The task: find the strain along [110] under uniaxial stress at which SiC (zinc blende) has a minimum optical phonon frequency of 765.99 cm⁻¹, to within 3.00 cm⁻¹. We compute with PBEsol in GPAW. Only -2.4, -1.2, +1.2 and +2.4 % are available as settings for the runs.

At -2.4 %, the first calculation yields 789.32 cm⁻¹. We start at the end of the available settings, and the value comes out too high. The remaining settings all lie on one side, so we take -1.2 % next and find 788.35 cm⁻¹. Still short of the target, we step further to +1.2 %, which returns 774.45 cm⁻¹. The linear estimate from the last two runs points to about +2.7 %. We run at +2.4 %, the closest available setting, and obtain 759.95 cm⁻¹. Neither +1.2 % nor +2.4 % gives a result within the tolerance, although the target 765.99 cm⁻¹ lies between them and no setting exists in between. The best available choice is +2.4 %, with 759.95 cm⁻¹. A linear estimate puts the target near +1.9 %.